**Search over biaxial strain in the (010) plane for a chosen volume per atom of Si3GeO8 (C2/m)**

For Si3GeO8 (C2/m) I look for the biaxial strain in the (010) plane that brings the volume per atom to 8.776 Å³, give or take 0.010 Å³, using rigid-ion Morse in LAMMPS. The settings available to me are 0, +0.75, +1.5 and +2.25 %, and no others.

The first setting I try is 0 %. Result: 8.611 Å³. The last result is too low, and stretching a crystal usually gives it more volume. I therefore chose +0.75 % as the next setting. Result: 8.691 Å³. The linear estimate from the last two runs is about +1.55 %. Nearest setting available: +1.5 %. Result: 8.774 Å³. That is inside the tolerance, and I need no further runs.

All runs described above are listed below in the order I made them.

```
strain (%),volume per atom (Å³)
0,8.611
0.75,8.691
1.5,8.774
```